Matching of a target band gap within a set of crystals that contain zinc

Among 14 crystals that contain zinc, the one with a band gap of 0.42 eV, within 0.09 eV, is sought. The band gap is calculated for one candidate at a time with PBEsol in the unnamed code.

Values of mean nearest-neighbour distance from earlier calculations are given below for all candidates.

\begin{tabular}{lrr}
\hline
candidate & structure & mean nearest-neighbour distance (Å) \\
\hline
Zn5TeSe4 & I-4m2 & 2.4650 \\
Zn4SiGeO8 & I-4 & 1.7757 \\
La6MgZn & P4/mmm & 3.4427 \\
Zn3Cd3SeS5 & Pmm2 & 2.5512 \\
ZnNi2O4 & I4\_1/a & 1.9081 \\
Zn3Cd2TeS4 & Imm2 & 2.4083 \\
ZnCdSe2 & P-4m2 & 2.4980 \\
Ca3ZnO & Pm-3m & 2.5797 \\
Mg2ZnCdSe4 & I-42m & 2.5013 \\
LaZn5 & P6/mmm & 2.6884 \\
NdSmZn2 & Heusler & 3.1271 \\
Mg5ZnO6 & Cm & 2.0087 \\
Zn4TeSe2S & Pm & 2.4048 \\
Zn2TeSe & P2 & 2.5188 \\
\hline
\end{tabular}

For crystals that contain zinc, a larger mean nearest-neighbour distance has been found in earlier results to go mostly with a smaller band gap, and the selection was guided accordingly.

Starting with Mg2ZnCdSe4, a value of 1.59 eV is obtained. As the value exceeds the target, a candidate with a larger mean nearest-neighbour distance is chosen, namely NdSmZn2 (3.1271 Å), which yields 0.00 eV. This result is too low, so a crystal with a smaller mean nearest-neighbour distance is taken next: LaZn5, with a mean nearest-neighbour distance of 2.6884 Å. It gives 0.00 eV. Since the value is too low, the search moves to a smaller mean nearest-neighbour distance. For Zn2TeSe, with 2.5188 Å, 0.43 eV is obtained. This is within the tolerance of the target, 0.42 eV, and this crystal is therefore identified as the one sought. The search ended after four runs.